## Target elastic constant C44 among crystals of space group I-4m2

We want to find, among 12 crystals of space group I-4m2, one with an elastic constant C44 of 62.64 GPa, give or take 3.00 GPa. Candidates are calculated one after another with SevenNet-0 in SevenNet.

The formation energy of each candidate is already known from earlier calculations and is listed below.

| candidate | formation energy (eV/atom) |
|---|---|
| TaSi4Ge5 | 0.2039 |
| LuTaSiGeO8 | -2.6957 |
| GaIn4Sb3As2 | -0.1530 |
| CsKBrNO8 | -0.3910 |
| Al2CuPSe2 | -0.6376 |
| HfVNiSi2 | -0.6207 |
| ZrHfSiGeO8 | -2.8672 |
| In2CuPSe2 | -0.3803 |
| YTaSi2O8 | -2.9597 |
| HfVCoSi2 | -0.6641 |
| InAu2Pd | -0.2874 |
| Ga2CuPSe2 | -0.4693 |

Previous results for crystals of space group I-4m2 point to a trend: a higher formation energy mostly comes with a lower elastic constant C44. The search follows this trend.

The search begins with Al2CuPSe2, giving 32.25 GPa. This is below the target, so we move to a crystal with a lower formation energy, namely LuTaSiGeO8 (-2.6957 eV/atom), which gives 62.13 GPa. This is the crystal we were looking for, so the search ends here.